The target was a volume per atom of 19.2 Å³, with a tolerance of 0.3 Å³, and the candidates were 11 crystals of three elements. Each run used MACE-MPA-0 in MACE 0.3.16 and covered a single candidate. For every candidate, the mean atomic mass had been known beforehand. The table below gave it.

<table>
<tr><th>candidate</th><th>structure</th><th>mean atomic mass (u)</th></tr>
<tr><td>PdPtS2</td><td>Pmm2</td><td>91.4</td></tr>
<tr><td>In5Cu6Ag</td><td>P3m1</td><td>88.6</td></tr>
<tr><td>Sc3InN4</td><td>P4/mmm</td><td>38.2</td></tr>
<tr><td>Si5Ge5C2</td><td>P3m1</td><td>44.0</td></tr>
<tr><td>Al3GaPt2</td><td>Pn-3m</td><td>90.1</td></tr>
<tr><td>HfAlN</td><td>P31m</td><td>73.2</td></tr>
<tr><td>Mg3SeO6</td><td>R-3</td><td>24.8</td></tr>
<tr><td>GaB2N3</td><td>P3m1</td><td>22.2</td></tr>
<tr><td>Ti2Al3Co</td><td>P4mm</td><td>39.3</td></tr>
<tr><td>Li2SiPb</td><td>P6_3/mmc</td><td>62.3</td></tr>
<tr><td>PtGeAs</td><td>half-Heusler</td><td>114.2</td></tr>
</table>

Earlier data on crystals of three elements showed a higher mean atomic mass mostly paired with a larger volume per atom. The next candidate was chosen with this in mind. For the first candidate, HfAlN, the calculation gave 13.0 Å³. Since the value was below the target, the search moved to a higher mean atomic mass with PtGeAs, at 114.2 u, which gave 19.0 Å³. With the value inside the tolerance around the target of 19.2 Å³, this crystal was the answer, found after two runs.